A wanted mean nearest-neighbour distance for SnO2 (rutile): finding the right biaxial strain in the (001) plane

In this example, the biaxial strain in the (001) plane is sought at which the mean nearest-neighbour distance of SnO2 (rutile) reaches 2.0279 Å, within 0.0020 Å. The question is answered by calculations with r2SCAN in VASP 6.6.1. The choice of settings is limited, since a run can be set up only at -2.4, -1.6, -0.8 and 0 %.

The search is started at 0 %, where 2.0594 Å is obtained.

So far the result is too high. It is known that stretching a crystal usually moves its atoms apart. Accordingly, -0.8 % is tried next, and 2.0436 Å is obtained.

A straight line through the last two runs reaches the target at about -1.59 %. The nearest setting available is -1.6 %, where 2.0283 Å is obtained.

The result is close enough to the target, 2.0279 Å, and no further runs are needed. In total, three runs were made.